To find which of 11 crystals that contain copper has a minimum direct gap of 0.93 eV within 0.09 eV, I calculated the candidates one by one with LDA+U in GPAW. All calculations used structures that had previously been relaxed with PBEsol.

The following table lists the mean atomic mass of each candidate, which was known before the search.

```
candidate	structure	mean atomic mass (u)
ZrCu2WO6	R-3	49.81
GaInCu2O4	P2/m	46.95
AlCuSi2O6	C2/c	24.27
AlInCu2O4	P2/m	41.61
ScInCu2O4	P2/m	43.86
Ba2CuClO2	R-3m	67.61
GaCuW2O8	P2	52.41
GaCuSi2O6	C2/c	28.54
InCuSi2O6	C2/c	33.05
ScCuSi2O6	C2/c	26.07
ScInCu2O4	C2/m	43.86
```

For crystals that contain copper, earlier calculations show that the minimum direct gap mostly falls as the mean atomic mass rises: a higher mean atomic mass usually comes with a smaller minimum direct gap. This guided my choice.

The minimum direct gap of AlCuSi2O6, the first candidate, is 3.22 eV. Since the result exceeds the target, the next candidate has a higher mean atomic mass. I took ZrCu2WO6 (49.81 u) and obtained 1.04 eV. A straight line through the last two results puts the target at a mean atomic mass of about 51.10 u. Of the remaining candidates, GaCuW2O8 comes nearest (52.41 u), and it gives 0.95 eV. That is within the tolerance of the target, and I stopped the search at this crystal.